The study seeks the isotropic strain at which InP (zinc blende) has a shortest interatomic distance of 2.52 Å, within 0.01 Å. We run PBE in the unnamed plane-wave code to find it. Runs are available at -4.11, -2.32, 0 and +0.69 % and at no other setting.

We start at 0 % and obtain 2.58 Å.

With the value too high, the study turns to the side that the physics favours, because stretching the lattice lengthens the bonds. It runs -4.11 % and obtains 2.47 Å.

Drawing a straight line through the last two results places the target near -2.24 %. We take -2.32 %, the nearest setting we can use, and obtain 2.52 Å.

With this the search reaches 2.52 Å within the tolerance and stops.